# Selecting crystals of three elements by bulk modulus

Among 13 crystals of three elements, the one sought has a bulk modulus of 169.72 GPa, allowing 9.00 GPa. Its bulk modulus is obtained candidate by candidate with PBEsol in VASP.

From earlier calculations, the volume per atom of every candidate is already known:

| candidate | structure | volume per atom (Å³) |
|---|---|---|
| MgScAg2 | Heusler | 18.42 |
| Mg3TeSe2 | I-4m2 | 28.40 |
| K4ICl3 | Pm-3m | 34.34 |
| NbVN2 | P3m1 | 11.61 |
| TlNiSb2 | P-4m2 | 28.47 |
| HfNbC2 | P4/mmm | 11.56 |
| K2PtH4 | I4/mmm | 17.82 |
| SiSnC2 | R3m | 13.05 |
| KHgS | C2/m | 27.52 |
| AlIn3N4 | Cm | 14.12 |
| Ga3InAs4 | Pm-3m | 19.78 |
| Ca3AsBr3 | Pm-3m | 28.78 |
| KAl2Ga | F-43m | 21.35 |

Earlier results for crystals of three elements show that those with a larger volume per atom mostly have a lower bulk modulus. This guides the choice among the candidates. For K2PtH4, the first candidate, the calculation gives 17.40 GPa. With the result too low, HfNbC2 is chosen for its smaller volume per atom of 11.56 Å³. It returns 288.10 GPa. The last two points, taken on a straight line, suggest a volume per atom of about 14.30 Å³. The best remaining match is AlIn3N4, with 14.12 Å³, and its result is 148.17 GPa. On a straight line through the previous two results, the target falls at a volume per atom of about 13.73 Å³. Next is SiSnC2 (13.05 Å³), giving 169.43 GPa. With this result, the crystal sought has been found, and the search stops after four runs.